**Solution sheet: biaxial strain in the (110) plane and the minimum direct gap of SiGeSn2O8 (I-4)**

We look for the biaxial strain in the (110) plane that brings the minimum direct gap of SiGeSn2O8 (I-4) to 1.56 eV. A deviation of 0.01 eV is allowed. The method is PBE+D3(BJ), in GPAW. The crystal structures were relaxed beforehand with a different method, PBEsol. We can run the calculation at -0.8, 0, +0.8 and +1.6 % only.

First run: +1.6 %. Result: 1.36 eV. Run one used an end setting and came out too low. That leaves settings on one side only. Next is +0.8 %, which gives 1.42 eV. Draw a straight line through the last two results. It meets the target near −1.07 %. So the next run is at −0.8 %, which gives 1.56 eV. That is close enough. The search took three runs.

The table gives every run from above, in the order of calculation.

```
strain (%)  minimum direct gap (eV)
1.6                            1.36
0.8                            1.42
−0.8                           1.56
```